The goal is a band gap of 3.327 eV, within 0.020 eV, for Si3Ge3N8 (P-6), and the setting we vary is the strain along [0001] under uniaxial stress. All runs use PBE+D3(BJ) in CP2K. The geometries were taken from an earlier relaxation with PBEsol. Because runs can only be done at 0, +1, +2 and +3 %, the question has to be settled at one of these settings.

At +3 %, the first calculation yields 3.043 eV.

The first run used the setting at the very end of the range, and its result came out too low. That leaves only the settings on one side of it, so the next run used +2 %, which gave 3.193 eV.

From a straight line through the previous two points, the target should lie at roughly +1.1 %. Running at the nearest setting, +1 %, gives 3.330 eV.

With that, the result sits within the tolerance of the target, and the search closes after three runs.